Finding the strain along a shortest lattice vector under uniaxial stress at which Sb2Te2Se (single layer) reaches a target electron affinity

To find the strain along a shortest lattice vector under uniaxial stress that gives Sb2Te2Se (single layer) an electron affinity of 4.37 eV (within 0.01 eV), I ran a series of PBEsol calculations in GPAW 26.7.0. Before these calculations, the structures had been relaxed with a different method, PBE. Runs can be set up at 0, +1, +2 and +3 %, but not at any setting other than these.

A first run at 0 % comes out at 4.29 eV.

At an end of the range, the first value was too low. There is nothing further out to try, so the search steps inward to +2 %, where the value is 4.44 eV.

Fitting a straight line to the last two runs gives roughly +1.1 %. Taking the nearest available setting, +1 %, the result is 4.36 eV.

That is within tolerance of the target, so the search stops here.